Share of Ca replaced by Mg and the lattice parameter c of Ca3P2O8 (R-3m): locating a target value

The task is to find the share of Ca replaced by Mg at which Ca3P2O8 (R-3m) has a lattice parameter c of 18.84 Å. A deviation of 0.10 Å is allowed. Each run is a calculation with PBE, done in SIESTA. Only the following settings can be computed: 0, 33.3, 66.7 and 100 %.

The first setting is 66.7 %. The value there is 17.60 Å. Too low. With one point we cannot tell which way to move. So we try 0 %. The result is 18.90 Å. This meets the target of 18.84 Å within the tolerance. The search took two runs. If we interpolate between the runs, the value 18.84 Å lies at about 3.1 %.